### Which of the crystals of three elements has the wanted transverse speed of sound

The task was to find a crystal with a transverse speed of sound of 3.673 km/s, within 0.060 km/s, among 13 crystals of three elements. Calculations used r2SCAN in the unnamed code, one crystal after another.

The table below lists the known mean atomic mass of each candidate.

<table>
<tr><th>candidate</th><th>structure</th><th>mean atomic mass (u)</th></tr>
<tr><td>Ta2NbGe3</td><td>P-3m1</td><td>112.12</td></tr>
<tr><td>Ir3Sn2S2</td><td>R-3m</td><td>125.46</td></tr>
<tr><td>LuYCu2</td><td>Heusler</td><td>97.74</td></tr>
<tr><td>Ta2MoN3</td><td>P-6</td><td>83.31</td></tr>
<tr><td>TaNbMo</td><td>P3m1</td><td>123.27</td></tr>
<tr><td>TiWN</td><td>P3m1</td><td>81.90</td></tr>
<tr><td>IrRuO4</td><td>I4_1md</td><td>59.55</td></tr>
<tr><td>Ti3Co4Rh</td><td>R-3m</td><td>60.28</td></tr>
<tr><td>Mn2SiGe</td><td>P2_1</td><td>52.65</td></tr>
<tr><td>PtRhIr2</td><td>P4mm</td><td>170.61</td></tr>
<tr><td>AlGa3O6</td><td>R3</td><td>33.21</td></tr>
<tr><td>Ga2SbAs</td><td>P-4m2</td><td>84.03</td></tr>
<tr><td>Mn4Co3Ni</td><td>P4/mmm</td><td>56.91</td></tr>
</table>

Earlier results for crystals of three elements showed a pattern. Those with a higher mean atomic mass mostly had a lower transverse speed of sound. This guided the choice.

We started with Ta2MoN3. It gave 3.396 km/s. That was too low. So a crystal with a lower mean atomic mass came next: Ti3Co4Rh, with 60.28 u. It gave 2.772 km/s. Against the rule of thumb, Ti3Co4Rh took us further from the target. Clearly mean atomic mass was not the only factor. The search continued. Since the value is too low, we picked AlGa3O6, which has a lower mean atomic mass of 33.21 u. The result is 4.428 km/s. We drew a straight line through the last two results. It reached the target at a mean atomic mass of about 45.55 u. The closest remaining candidate was Mn2SiGe (52.65 u). It gave 3.635 km/s. That result lay within the tolerance. This was the crystal looked for, found after four runs.